## The biaxial strain in the (001) plane required for a prescribed in-plane stress in KTaO3 (cubic perovskite)

At which biaxial strain in the (001) plane does KTaO3 (cubic perovskite) attain an in-plane stress of -5.765 GPa within 0.800 GPa? I address this question with MACE-MPA-0 in MACE. The settings available to me were -1.6, -0.8, +0.8 and +1.6 %, and I have no results in between.

I begin at +0.8 %, where I find 3.204 GPa.

At this point my result was too high. It is known that more stretching needs more tensile stress, so the next setting I chose was -1.6 %, and it yielded -7.392 GPa.

The runs at -1.6 % and +0.8 % enclose the target. A run at -0.8 % in between yields -3.518 GPa.

Neither -1.6 % nor -0.8 % reaches -5.765 GPa within the tolerance, although these neighbouring settings enclose it. I therefore report -1.6 %, whose result of -7.392 GPa is the closest. From a linear interpolation between the two results, the target would be met at about -1.26 %.